Task: find which of 9 crystals of space group P3m1 has a minimum direct gap of 2.457 eV, within 0.090 eV. The minimum direct gap is calculated for one candidate at a time with SCAN in VASP. From earlier calculations, the candidates have the following values of formation energy:

```
candidate	formation energy (eV/atom)
LaAlO3	-3.086
La2YScO6	-3.761
Pb4Te3Se	-0.300
Ca2AsI	-1.603
HfSiC2	-0.191
GaInP2	-0.346
Al3SbAs2	-0.430
Mg2PBr	-1.152
Zr2Si3C5	-0.153
```

Within crystals of space group P3m1, candidates with a higher formation energy have mostly shown a smaller minimum direct gap in earlier results, which directs the selection. The search starts with GaInP2, whose minimum direct gap comes out as 0.932 eV. This is too low, so the next candidate has a lower formation energy: Ca2AsI, with −1.603 eV/atom. It gives 2.513 eV. This is the crystal being looked for. The search ends after two runs.